# Search for a target electron affinity in a set of films that contain gallium

Among 10 films that contain gallium, a crystal with an electron affinity of 4.3 eV, within 0.1 eV, is sought. The candidates are calculated individually with optB88-vdW in SIESTA. All calculations start from geometries previously relaxed with PBE. For each candidate, the band gap has already been calculated. These values are as follows.

| candidate | crystal structure | film | band gap (eV) |
|---|---|---|---|
| Al2Ga3P5(11-20) | R3m | 3.9 Å | 2.1 |
| AlGaInP3(010) | Imm2 | 6.0 Å | 0.5 |
| LiGaS2(110) | I-42d | 6.0 Å | 2.7 |
| AlGa2SbAs2(11-20) | P3m1 | 6.3 Å | 0.4 |
| AlGa2As2N(010) | Imm2 | 3.8 Å | 0.9 |
| LiGaSe2(11-20) | R3m | 4.1 Å | 2.6 |
| BaLaGaO4(100) | I4mm | 7.9 Å | 2.0 |
| GaN(10-10) | wurtzite | 8.4 Å | 1.5 |
| NaGaSe2(101) | I4/mcm | 9.9 Å | 2.0 |
| BaGa2As2(010) | P2_1/c | 20.2 Å | 0.7 |

Earlier results for films that contain gallium show that those with a larger band gap mostly have a smaller electron affinity. This relation guides the choice of the next candidate.

AlGaInP3(010) is calculated first. Its electron affinity is 4.9 eV. The last value being too high, GaN(10-10) follows, with a larger band gap of 1.5 eV. It returns 4.3 eV. Since the value is sufficiently close to the target of 4.3 eV, this is the crystal that was being looked for. The search required two runs.